# Young's modulus of MgSe (rock salt) as a function of strain along [110] under uniaxial stress

The question here is at which strain along [110] under uniaxial stress the Young's modulus of MgSe (rock salt) reaches 105.8 GPa, within 0.4 GPa. We answer it with calculations using PBEsol in Quantum ESPRESSO. Results can be looked up for the settings -1.5, 0, +1.5 and +3 %, but not for any intermediate setting.

We start at 0 %, which gives 108.5 GPa. The result is above the target. A single run does not tell us the direction, so a second one follows at +3 %, giving 102.8 GPa. The last two runs, joined by a straight line, point to about +1.4 %. The nearest available setting is +1.5 %. It gives 105.7 GPa. That is close enough to the target of 105.8 GPa, and the search ends after three runs.